The task is to pick from 13 crystals that contain yttrium the one whose volume per atom comes within 0.5 Å³ of 14.2 Å³. Calculations with PBE in VASP are run for one candidate at a time.

We begin with the mean atomic mass, already known for each candidate and collected in the table.

| candidate | mean atomic mass (u) |
|---|---|
| LiY3Cd2Pd2 (R-3m) | 88.91 |
| Y2ScAlN4 (P4mm) | 38.22 |
| Y4Fe3Bi8 (P-4m2) | 146.33 |
| LaY3Ni4Si4 (P4mm) | 62.73 |
| Y2PN (P4/mmm) | 55.70 |
| Y5GaN6 (Cm) | 49.86 |
| Y2Ni3Si5 (Ibam) | 49.43 |
| YCoB4 (Pbam) | 31.85 |
| Y2ZnHg (Heusler) | 110.95 |
| LaYAl4 (F-43m) | 55.96 |
| YAl4InN6 (Cm) | 32.97 |
| LaYSc2O6 (P-6m2) | 41.37 |
| Y2Co17C (C2/m) | 59.58 |

Earlier results for crystals that contain yttrium show that those with a higher mean atomic mass mostly have a larger volume per atom, and we use this to guide the choice among the candidates.

We start with LaYAl4, for which the calculation gives 21.5 Å³.

Since the result is too high, we choose YCoB4, whose mean atomic mass of 31.85 u is lower. The calculation gives 9.5 Å³.

If the last two results are joined by a straight line, the target falls at a mean atomic mass of about 41.29 u. The remaining candidate closest to this is LaYSc2O6, with 41.37 u, and we find 14.5 Å³.

We have therefore found the crystal we were looking for, after three runs in total.